This search examines 11 crystals that contain lithium for a shear modulus of 13.0 GPa, with a tolerance of 1.0 GPa. Each candidate is calculated individually with SevenNet-0, using SevenNet.

Earlier calculations provide the volume per atom for every candidate, as given in the following table.

```
candidate           volume per atom (Å³)
NaLi3I4 (Pm-3m)                   29.256
LiFeSnO4 (I-4m2)                  11.659
Li4AuPd3Pb4 (C222)                21.509
LiNi3Cu3Sn (Amm2)                 12.499
LiTi2InO6 (R3)                    11.152
Li3IrN (Pm-3m)                    11.550
KLiNb2Se4 (P-3m1)                 20.878
Cs2LiLaI6 (Fm-3m)                 46.365
Li2VCoS4 (C2/m)                   14.930
Na5LiF6 (P-3m1)                   12.151
Li2Ag2SO (Immm)                   18.038
```

Among crystals that contain lithium, a larger volume per atom has in earlier results mostly gone with a lower shear modulus, and the selection is guided accordingly.

For Cs2LiLaI6, the first candidate, the shear modulus comes out as 5.2 GPa.

The value is below the target. A smaller volume per atom is therefore sought, and NaLi3I4 (29.256 Å³) is calculated next, giving 8.3 GPa.

This is too low, so a crystal with a smaller volume per atom is taken next. The choice is Li4AuPd3Pb4, with a volume per atom of 21.509 Å³, and it gives 4.6 GPa.

Contrary to expectation, the result for Li4AuPd3Pb4 moves away from the target. Since the volume per atom does not account for everything, the search is continued. As the result falls short of the target, the next candidate should have a smaller volume per atom. Li2VCoS4, at 14.930 Å³, is chosen and yields 22.5 GPa.

A linear estimate from the two latest results gives a volume per atom of approximately 18.422 Å³. Of the candidates not yet calculated, Li2Ag2SO lies nearest at 18.038 Å³, and it yields 12.4 GPa.

The search among the crystals is therefore complete, with this crystal meeting the target of 13.0 GPa.